Determination of the strain along a shortest lattice vector under uniaxial stress that sets the band gap of W2MoS6 (single layer)

The aim is to find the strain along a shortest lattice vector under uniaxial stress at which W2MoS6 (single layer) has a band gap of 2.19 eV, within 0.01 eV. The band gap is calculated with HSE03 in VASP 6.6.1. Before these calculations, all structures had been relaxed with PBEsol. Runs are possible only at the following settings: 0, +1.2, +2.4 and +4.8 %.

Run 1 is made at 0 %. Result: 2.28 eV.

Because the starting setting lies at the edge of the range and its result is too high, the remaining settings all lie on one side. Of these, +1.2 % is run next and yields 2.21 eV.

The previous step went the right way but fell short. At +4.8 %, further along, the result is 1.91 eV.

With the target bracketed by +1.2 % and +4.8 %, the setting +2.4 % is tried next and gives 2.15 eV.

Neither +1.2 % nor +2.4 % reaches the tolerance, although the target of 2.19 eV lies between their results and the two settings are neighbours. The search therefore ends without a match. Closest: +1.2 %, with 2.21 eV. By linear interpolation, the target would be reached at about +1.6 %.